## The biaxial strain in the (001) plane that gives Mo (bcc) a chosen in-plane stress

For Mo (bcc), the in-plane stress depends on biaxial strain in the (001) plane. The aim is a value of 7.7 GPa, within 0.9 GPa. The calculations are done with r2SCAN in the unnamed plane-wave code. The settings at which a calculation may be performed are restricted to -1.6, -0.8, +0.8 and +1.6 %.

The first result is 4.2 GPa. It comes from the run at +0.8 %. So far the result was too low. It is known that more stretching needs more tensile stress. That pointed to +1.6 % as the next setting. The run gave 8.1 GPa. This result is within the tolerance. In total the search used two runs. Between the runs, the value 7.7 GPa is reached at roughly +1.518 %. This comes from interpolation.